### Setting the strain along [0001] under uniaxial stress to reach a wanted mean nearest-neighbour distance for ZnW6SiSe6 (P-6)

The task: find the strain along [0001] under uniaxial stress at which ZnW6SiSe6 (P-6) has a mean nearest-neighbour distance of 2.646 Å, give or take 0.001 Å. Each trial is a PET-MAD-S 1.6 calculation run in UPET 0.3.1. For this exercise, a calculation can be done at 0, +0.75, +1.5 and +2.25 %, but not in between or beyond these values.

Run one is at 0 % and yields 2.659 Å. We began at one end of the range and got a value above the target. The search can only continue in one direction now. Trying +0.75 % gives 2.654 Å. A linear estimate from the last two runs puts the target at roughly +1.95 %. The nearest setting we can use is +2.25 %, which gives 2.646 Å. We are within the tolerance now, and the search stops.